Tuning the band gap of YScAl2N4 (P2/m) by biaxial strain in the (001) plane

This memo reports a search for the biaxial strain in the (001) plane at which YScAl2N4 (P2/m) has a band gap of 0.483 eV, to within 0.004 eV. All runs use PBEsol in GPAW. Structures used here had been relaxed beforehand with LDA. Only the following settings can be checked: -1.5, -1, -0.5 and 0 %.

A first calculation at 0 % returns 0.503 eV. The first run used the setting at one end of the range, and its value came out too high. Only settings on one side remain, so -1 % is next. It gives 0.460 eV. On a linear estimate the target lies at about -0.47 %. Running at the nearest available setting, -0.5 %, yields 0.483 eV. That meets the target: at -0.5 %, the result is 0.483 eV, after three runs in total.